Using PBEsol in SIESTA, I look for the thickness of a film with (010) faces at which the minimum direct gap of Bi2O3 (P2_1/c) equals 2.05 eV, within 0.01 eV. Keep in mind that the calculations cover just 4, 8.1, 12.1 and 16.2 Å. Values in between were not computed.

The first calculation is at 12.1 Å. It gives 2.08 eV. Too high, but from one point I do not know which way to move. A second run at 16.2 Å gives 2.05 eV. The result lies within the tolerance, so I am done after two runs.